The task was to find a crystal with a volume per atom of 13.8 Å³, within 0.5 Å³, among 12 crystals of space group P4/mmm. Calculations used PBE in VASP 6.6.1, one crystal after another. The mean atomic mass was already known for every candidate. It is listed below.

| candidate | mean atomic mass (u) |
|---|---|
| Zn2CdSeS2 | 64.4 |
| ScF5 | 23.3 |
| Si8N | 26.5 |
| W2C5F | 55.8 |
| TiSnTe3 | 109.9 |
| HfBr | 129.2 |
| CsP4 | 51.4 |
| Dy2H | 108.7 |
| Ti2Te2Se | 86.0 |
| Tl2Sn2H5 | 72.4 |
| KF | 29.0 |
| ZrMoSe4 | 83.8 |

Earlier results for crystals of space group P4/mmm showed a pattern. Those with a higher mean atomic mass mostly had a larger volume per atom. This guided the choice. First came Zn2CdSeS2. Its volume per atom was 23.6 Å³. The result was above the target. We chose ScF5, whose mean atomic mass was lower at 23.3 u. It gave 13.6 Å³. The crystal matched the target. We stopped here.